Calculations with PBEsol in VASP were made to find at which biaxial strain in the (001) plane the volume per atom of Al2Ni (I4/mmm) would come to 13.092 Å³, with a tolerance of 0.010 Å³. Only the settings -1, -0.5, 0, +0.5 and +1 % were open to calculation.

The search began at 0 %, where the value came out at 13.138 Å³. So far the result had been too high. It is known that stretching a crystal usually gives it more volume. The search therefore moved to -1 %, and this gave 13.066 Å³. A straight line through the two most recent runs met the target at roughly -0.64 %. Since -0.5 % was the nearest available setting, it was taken next. It gave 13.094 Å³. With this value inside the tolerance, the search was complete after three runs.